The question was which biaxial strain in the (001) plane gave SiGeO4 (Cmmm) a mean nearest-neighbour distance of 1.7873 Å, within 0.0010 Å. It was answered with calculations using PBEsol in VASP 6.6.1. Only the settings -2.25, -1.5, -0.75 and 0 % were available for the runs.

The search began at 0 %, which gave 1.8093 Å. The run left the value too high. As stretching a crystal usually moves its atoms apart, the setting was moved to -1.5 %, and the result was 1.7946 Å. From the last two runs, a linear estimate placed the target near -2.24 %. The nearest available setting, -2.25 %, gave 1.7877 Å. With the result within the tolerance around the target of 1.7873 Å, the search was complete after three runs.